At what strain along [11-20] under uniaxial stress does the volume per atom of Ga2AsN (P3m1) come to 17.557 Å³, within a tolerance of 0.010 Å³? Calculations with PBE in VASP are used to find out. Calculations for this entry are available only at -1, 0, +1 and +2 %.

Starting at 0 %, the calculation gives 17.393 Å³.

The value so far is too low, and since stretching a crystal usually gives it more volume, the next setting to try is +2 %, which gives 17.554 Å³. With this the result falls inside the tolerance, so no further runs are needed.